A search among films with (11-20) faces that contain chlorine for a given ionisation energy

Using HSE06@PBE in GPAW, we calculate the ionisation energy of 11 films with (11-20) faces that contain chlorine one by one until one reaches 7.60 eV within 0.10 eV. Before these calculations, we relax the crystal structures with PBEsol.

Earlier calculations give the band gap of each candidate, as the table lists.

| candidate | crystal structure | film | band gap (eV) |
|---|---|---|---|
| Li4NCl(11-20) | R-3m | 3.6 Å | 1.9 |
| CsBiClF5(11-20) | – | 8 Å, Cl at the surface | 3.8 |
| Ag2BrCl(11-20) | R-3m | 7.9 Å | 2.4 |
| Ca2SbCl(11-20) | P3m1 | 9.2 Å | 1.9 |
| Li2HCl(11-20) | R-3m | 8.3 Å | 4.6 |
| LiInAsCl(11-20) | R3m | 4.2 Å | 2.9 |
| Cd2PCl(11-20) | – | 9 Å, P at the surface | 1.7 |
| NaAgBrCl(11-20) | R3m | 8.1 Å | 3.7 |
| Na3YCl6(11-20) | R-3 | 3.5 Å | 5.8 |
| NaLiCl2(11-20) | R-3m | 7.5 Å | 6.1 |
| Cd4BiPCl2(11-20) | – | 9 Å, Bi at the surface | 1.4 |

Earlier results for films with (11-20) faces that contain chlorine show that those with a larger band gap mostly have a higher ionisation energy. This guides the choice of candidates.

1. Ag2BrCl(11-20) comes first and gives 6.68 eV.
2. Since the value lies below the target, we choose a larger band gap and calculate LiInAsCl(11-20) (2.9 eV), which gives 5.87 eV.
3. Contrary to the rule of thumb, LiInAsCl(11-20) takes the value further from the target. The band gap alone does not decide the outcome, and we continue. Since the value lies below the target, we choose a larger band gap and calculate Li2HCl(11-20) (4.6 eV), which gives 6.02 eV.
4. The result falls short of the target. We therefore pick NaLiCl2(11-20), whose band gap is larger at 6.1 eV, and obtain 7.57 eV.

NaLiCl2(11-20) yields 7.57 eV and so meets the target. The search takes four runs.